Sought here is a crystal among 12 crystals that contain zinc with a mean nearest-neighbour distance of 2.71 Å, within 0.03 Å. Values come from SevenNet-0 in SevenNet 0.13.0, one candidate at a time. For guidance, the known mean atomic mass of each candidate appears in the following table.

```json
[
  {"candidate": "MgZnCd2O4", "structure": "Pm", "mean atomic mass (u)": 47.3},
  {"candidate": "La2TiZnO6", "structure": "Fm-3m", "mean atomic mass (u)": 48.7},
  {"candidate": "Zn3Te2Se", "structure": "I-4m2", "mean atomic mass (u)": 88.4},
  {"candidate": "BaCaLiMgZn2", "structure": "Pm", "mean atomic mass (u)": 56.6},
  {"candidate": "TiZnO3", "structure": "R-3c", "mean atomic mass (u)": 32.2},
  {"candidate": "MgZnCd2O4", "structure": "R3m", "mean atomic mass (u)": 47.3},
  {"candidate": "MgZn2O3", "structure": "C222", "mean atomic mass (u)": 33.8},
  {"candidate": "Zn3BeSe4", "structure": "P3m1", "mean atomic mass (u)": 65.1},
  {"candidate": "Zn4Sb2S", "structure": "P4/mmm", "mean atomic mass (u)": 76.7},
  {"candidate": "Zn4FeCu", "structure": "P6/mmm", "mean atomic mass (u)": 63.5},
  {"candidate": "ZnSiP2", "structure": "I-42d", "mean atomic mass (u)": 38.9},
  {"candidate": "Zn3BeS4", "structure": "P3m1", "mean atomic mass (u)": 41.7}
]
```

Among crystals that contain zinc, earlier results show that a higher mean atomic mass mostly goes with a larger mean nearest-neighbour distance, and the choice follows this.

With ZnSiP2 as the starting point, the result is 2.30 Å. That is too low, so a crystal with a higher mean atomic mass is next: Zn4FeCu, whose mean atomic mass is 63.5 u. It gives 2.50 Å. Since the result falls short of the target, Zn4Sb2S follows, with a higher mean atomic mass of 76.7 u, and yields 2.71 Å. This crystal is the one sought, matching 2.71 Å. The search ends after three runs.